Goal: which of 9 crystals that contain aluminium has a band gap of 1.830 eV, within 0.200 eV? Band gap calculated one candidate at a time, with G0W0@PBE in VASP. Relaxation was done separately, with r2SCAN+D3(BJ). Known mean atomic mass for each candidate:

| candidate | structure | mean atomic mass (u) |
|---|---|---|
| Al4TeSeS2 | P3m1 | 47.33 |
| Al2SeS | P-3m1 | 41.25 |
| AlGaIn2Te4 | P3m1 | 104.59 |
| AlSe | C2/m | 52.98 |
| ScAlCl6 | R3 | 35.58 |
| Al4PN3 | P-6m2 | 22.62 |
| Al4Se3S | P3m1 | 47.11 |
| AlB5N6 | P-62m | 13.76 |
| AlCl3 | R-3 | 33.33 |

Among crystals that contain aluminium, earlier results link a higher mean atomic mass to a smaller band gap in most cases. The choice follows this.

First candidate: AlCl3. Band gap: 8.153 eV. Too high. Next comes AlGaIn2Te4, whose mean atomic mass is higher at 104.59 u. Its result is 1.082 eV. Under target, so lower mean atomic mass next. Candidate AlSe, mean atomic mass 52.98 u. Result: 2.256 eV. End of search. Going by the results and the rule used, the mean atomic mass we want is between 52.98 u and 104.59 u. No candidate left to try is in that window. Nearest so far: AlSe (2.256 eV).